This work finds, by PBE calculations with VASP 6.6.1, the share of Pb replaced by Ge for which the longitudinal speed of sound of PbSe (rock salt) equals 3.558 km/s to within 0.060 km/s. Within this study, simulations are restricted to 0, 25, 50, 75 and 100 %.

At 75 %, the initial calculation yields 4.078 km/s. The value exceeds the target. Since a single run gives no direction, we try 50 % next, obtaining 3.724 km/s. Moving further in the same direction, we run at 25 % and obtain 3.440 km/s. Between the adjacent settings 25 % and 50 %, the results enclose the target of 3.558 km/s. Neither lies within the tolerance, however. The best available setting is 25 %, giving 3.440 km/s. A linear estimate puts the target at roughly 35 %.